**The pressure of Sc (fcc) as a function of volume per atom**

At which volume per atom does the pressure of Sc (fcc) reach 2.3 GPa, within 0.6 GPa? We answered this with calculations using BLYP in the unnamed plane-wave code. The available runs are restricted to 22.063, 23.066, 24.068, 25.072, 26.075, 27.078 and 28.081 Å³, and intermediate settings were not computed.

The first run, at 27.078 Å³, gives -3.3 GPa. The value so far is too low, and since a smaller volume means a higher pressure, the next run moved to 25.072 Å³, which gave 0.0 GPa. The last two runs, joined by a straight line, suggest roughly 23.7 Å³, and the nearest setting we could use, 24.068 Å³, yields 2.1 GPa. This lies within the tolerance around the target of 2.3 GPa, so the search ends after three runs.